**Finding a target minimum direct gap among crystals of four elements**

We search 11 crystals of four elements for a minimum direct gap of 3.24 eV, within 0.10 eV, running r2SCAN in the unnamed code on a single candidate at each step. The following table lists the formation energy for each candidate, taken from earlier calculations.

| candidate | structure | formation energy (eV/atom) |
|---|---|---|
| NaTi2BiO6 | R3 | -2.64 |
| Si4GePbN8 | Pm | -0.59 |
| Y2ScAlN4 | R3m | -1.72 |
| RbScSeO | Pmm2 | -2.13 |
| SrCdPF | P4/nmm | -2.02 |
| NaLaZr2O6 | Fm-3m | -3.33 |
| Sr4GeSnO8 | C2/m | -2.66 |
| Cs2SiI5Br | I4mm | -1.18 |
| LiAgB2O4 | I-4 | -1.96 |
| HgPb2SeS2 | P-3m1 | -0.46 |
| AlGaIn2N4 | R3m | -0.50 |

Earlier results for crystals of four elements show that those with a higher formation energy mostly have a smaller minimum direct gap. This guides the choice of the next candidate.

A calculation on AlGaIn2N4 opens the search and returns 0.86 eV.

The result lies below the target. We move to a lower formation energy and take NaTi2BiO6 (-2.64 eV/atom), which yields 3.19 eV.

This meets the target of 3.24 eV, and the search stops after two runs.